The goal is the strain along [100] under uniaxial stress at which Ba2HfTiO6 (Pmm2) has a transverse strain of 0.553 %, to within 0.050 %. Each run uses PBE in VASP 6.6.1. Only -2, -1, +1 and +2 % are open to calculation.

The first run, at +2 %, gives -0.486 %. So far the result is too low. We know that a crystal that is stretched in one direction usually shrinks across it. That points to +1 %, which gives -0.249 %.

The linear estimate from the last two runs is about -2.4 %. We take -2 %, the nearest available, and obtain 0.542 %. That is within the tolerance, so no further run is needed. Total: three runs.